For MoSiC (I4mm), we search for the biaxial strain in the (001) plane that gives a volume per atom of 12.797 Å³ within 0.030 Å³. The calculations use r2SCAN in VASP. Calculations are possible at 0, +1, +2 and +3 % and at no intermediate or further settings.

Our first run uses 0 % and returns 12.577 Å³. So far the result is too low, and stretching a crystal usually gives it more volume. The search therefore continues with +2 % and obtains 13.045 Å³. The last two runs, joined by a straight line, point to about +0.9 %. At +1 %, the nearest available setting, the result is 12.807 Å³. The value falls within the tolerance, and the search concludes here.